**Setting the density of Ba2CuClO2 (R-3m) by biaxial strain in the (0001) plane**

The goal is the biaxial strain in the (0001) plane at which Ba2CuClO2 (R-3m) has a density of 4.732 g/cm³, to within 0.009 g/cm³. Each run uses PBEsol in VASP. Calculations can be done for -2, -1, 0, +1 and +2 % and for no other setting.

The first setting tried is +1 %. It yields 4.588 g/cm³. The value so far is too low. Since stretching a crystal usually lowers its density, the next setting is -1 %. It gives 4.678 g/cm³.

A linear estimate from the last two points gives about -2.2 %. We run the closest available setting, -2 %, and get 4.726 g/cm³. That is within the tolerance, so no further run is needed. Total: three runs.